**Progress on adjusting thickness of a film with (100) faces to bring the density of states near the Fermi level of TaSiAs (P4/nmm) to a target value**

We want to find the thickness of a film with (100) faces at which the density of states near the Fermi level of TaSiAs (P4/nmm) comes to 0.62 states/eV per atom, to within 0.02 states/eV per atom, using PBEsol calculations in PySCF 2.15.1. Before these calculations, the structures had already been relaxed with r2SCAN. The setup allows runs at 5.2, 7, 8.7 and 10.4 Å only, and nothing in between.

The search begins at 5.2 Å, with a result of 0.86 states/eV per atom.

The first run already used the setting at the end of the range, and its value came out too high. Only settings on one side remain, so the next run used 7 Å, which gave 0.61 states/eV per atom.

This lies close enough to the target value of 0.62 states/eV per atom, so no further runs are needed.